I want to find which of the 15 crystals of four elements reaches an effective electron mass of 0.888 mₑ, within 0.030 mₑ. To answer this I calculate one candidate at a time with MS2 in VASP 6.6.1. Before these calculations, all structures had been relaxed with PBEsol.

For each candidate, the band gap is known from earlier calculations:

| candidate | band gap (eV) |
|---|---|
| BaHf2PbO6 (Pmm2) | 3.678 |
| MgAg2SiSe4 (I-4) | 1.516 |
| Sc2AlIn2N5 (Cm) | 2.208 |
| AlIn2SbAs2 (P3m1) | 0.296 |
| AlGaInAs3 (Imm2) | 0.930 |
| Na2Ag2TeSe (P4mm) | 0.427 |
| NaIn2AgS4 (C2/m) | 1.338 |
| AlGaIn2N4 (P3m1) | 0.502 |
| Y2Sc2InN5 (P1) | 1.041 |
| Mg4TeSeS2 (R3m) | 1.910 |
| AlInSbP (P3m1) | 0.476 |
| BaHf2PbO6 (P4/mmm) | 3.603 |
| K2YTe2F (Cmmm) | 1.243 |
| Sc2AlBN4 (Pm) | 0.470 |
| AlGa4InN6 (P3m1) | 1.101 |

Earlier results for crystals of four elements show that those with a larger band gap mostly have a larger effective electron mass. I used this to guide the choice. The first calculation, for AlGaIn2N4, gives an effective electron mass of 0.093 mₑ. Since the result is below the target, I picked a crystal with a larger band gap: BaHf2PbO6 (Pmm2), at 3.678 eV. It gives 0.904 mₑ. The result meets the target value 0.888 mₑ, so this is the crystal I was looking for.